# Screening of crystals of space group Fm-3m that contain bromine for a target lattice parameter a

Calculations with MACE-MPA-0+D3(BJ) in MACE 0.3.16 were performed for one candidate at a time, to identify which of 11 crystals of space group Fm-3m that contain bromine has a lattice parameter a of 12.2707 Å within 0.0700 Å. The candidates and their known values of mean atomic mass are given in the table below.

```
candidate   mean atomic mass (u)
Cs2LiLaBr6                  89.1
Cs2SnBr6                    96.0
Cs3ScBr6                    92.3
Rb2TeBr6                    86.4
K2SnBr6                     75.1
Rb2SnBr6                    85.5
Cs3BiBr6                   108.7
K2CuBiBr6                   83.0
Cs2SeBr6                    91.6
K2SeBr6                     70.7
Rb2PdBr6                    84.1
```

For crystals of space group Fm-3m that contain bromine, earlier results indicate that the lattice parameter a tends to be larger when the mean atomic mass is higher. This was used to select the next candidate.

Starting with K2SeBr6, the lattice parameter a comes out as 10.5038 Å. To raise the result, a candidate with a higher mean atomic mass was selected: Cs2SnBr6, with 96.0 u. It gives 10.8945 Å. Since the value falls short of the target, Cs3BiBr6 was taken next because of its higher mean atomic mass of 108.7 u. The result is 12.3583 Å. The search ended without a match. From the results obtained and the selection rule, the target crystal is expected to have a mean atomic mass between 96.0 u and 108.7 u, but none of the untried candidates falls in this interval. The closest value was obtained for Cs3BiBr6, at 12.3583 Å.